### Reaching a target volume per atom in Al4Ni3Pt (P4/mmm) by adjusting the biaxial strain in the (001) plane

We seek the biaxial strain in the (001) plane at which Al4Ni3Pt (P4/mmm) has a volume per atom of 12.85 Å³, to within 0.01 Å³. The answer comes from PBE calculations run in Quantum ESPRESSO. The accessible settings are limited to 0, +0.8, +1.6 and +2.4 %.

The search begins at 0 %, which yields 12.77 Å³.

Because stretching a crystal usually gives it more volume, the search can respond to a value that is too low in a definite way. It continues with +1.6 %. That run gives 12.84 Å³.

This result is within the tolerance. No further run is needed.